We look for a crystal with a minimum direct gap of 0.787 eV, give or take 0.100 eV, among 8 crystals with the zinc-blende structure. Each candidate is calculated in turn with LDA (VWN) in FLEUR MaX-R8.1. All structures used here were first relaxed with PBE. The mean atomic mass is known beforehand for all candidates and is given in the following table.

| candidate | mean atomic mass (u) |
|---|---|
| BeSe | 44.0 |
| GeC | 42.3 |
| SiC | 20.0 |
| AlSb | 74.4 |
| ZnTe | 96.5 |
| SnC | 65.4 |
| MgTe | 76.0 |
| GaN | 41.9 |

In crystals with the zinc-blende structure, as earlier results show, the minimum direct gap mostly decreases as the mean atomic mass becomes higher. This served as our guide in the search.

1. We start with MgTe, which gives 2.089 eV.
2. To bring the value down, we take ZnTe, which has a higher mean atomic mass (96.5 u). This gives 0.837 eV.

This crystal is the one the search was after. Finding it took two runs in total.